### A worked search: matching a target minimum direct gap among crystals of space group R3m

Which of 9 crystals of space group R3m has a minimum direct gap of 4.82 eV, within 0.10 eV? We calculate the minimum direct gap with r2SCAN0 in VASP 6.6.1, one candidate at a time. Before these calculations, the crystal structures had been relaxed with a different method, PBEsol. For every candidate, the mean atomic mass is already known. The table lists it.

```
candidate,mean atomic mass (u)
HfSiC2,57.6
TiSiC2,25.0
AgNO3,34.0
HgPb3Te4,166.6
BaSrTi2O6,41.7
CdHg4Te5,155.3
Zn5SeS4,53.4
MgAlInO4,32.9
YScN2,40.5
```

Earlier results tell us something helpful about crystals of space group R3m: those with a higher mean atomic mass mostly have a smaller minimum direct gap. We let this guide the search.

1. The first candidate is MgAlInO4, and its minimum direct gap comes out as 5.66 eV.
2. The result is above the target. Following the rule of thumb, we move to a higher mean atomic mass and choose HfSiC2 (57.6 u), which gives 2.98 eV.
3. A linear estimate from the last two results suggests a mean atomic mass of about 40.6 u. Among the crystals still left, YScN2 is nearest, at 40.5 u. Its result is 4.39 eV.
4. If the mean atomic mass and the result were linked by a straight line, the target would sit at about 35.3 u. We choose AgNO3, whose mean atomic mass of 34.0 u is closest, and get 5.02 eV.

The search is now finished, and it has not found the crystal we were after. From the rule behind the search and the values computed so far, the mean atomic mass should fall between 34.0 u and 40.5 u. Checking the remaining candidates shows that none of them is in this range. The nearest result came from AgNO3, at 5.02 eV.